## Finding the share of Sc replaced by In that gives ScN (rock salt) the desired bulk modulus

The search described below seeks the share of Sc replaced by In at which ScN (rock salt) has a bulk modulus of 178.8 GPa, within 2.0 GPa, with every run done with PBEsol in Quantum ESPRESSO. Runs are available at 0, 25, 50, 75 and 100 % and at no other settings, which means the setting in question can only be one of these.

A first calculation at 75 % yields 186.0 GPa. Being too high, this value calls for a second run to settle the direction, made at 50 % and giving 194.8 GPa. A linear estimate from the last two results places the target near 95 %. The closest setting available is 100 %, where the value is 179.6 GPa. The result is within the tolerance of the target, which concludes the search.